# Target volume per atom for CaCu2O3 (Pmmn): search over strain along [100] under uniaxial stress

Calculations with HSE06 in the unnamed plane-wave code are used to determine the strain along [100] under uniaxial stress at which the volume per atom of CaCu2O3 (Pmmn) equals 12.26 Å³, within 0.01 Å³. Runs can be performed at -3, -1.5, 0, +1.5 and +3 %, and at no other setting.

The first run, at +3 %, gives 12.49 Å³.

It is known that stretching a crystal usually gives it more volume. As the value was too high, the search moved to +1.5 %, and the result was 12.43 Å³.

Linear estimation from the last two runs places the target near -2.7 %. The closest available setting, -3 %, gives 12.26 Å³.

This lies within the tolerance of the target value, and the search ends here.